For KMgF3 (cubic perovskite), the biaxial strain in the (001) plane is sought that brings the volume per atom to 13.602 Å³, within 0.030 Å³, using PBE calculations in GPAW. Only the settings -1.6, -0.8, 0, +0.8 and +1.6 % can be computed.

Starting at -1.6 %, the value is 13.010 Å³. The value so far is too low. Since stretching a crystal usually gives it more volume, the next run uses -0.8 %, which gives 13.150 Å³. A straight line through the last two runs reaches the target at about +1.78 %. The nearest available setting, +1.6 %, gives 13.592 Å³. That result meets the target of 13.602 Å³ within the tolerance. The search stops after three runs.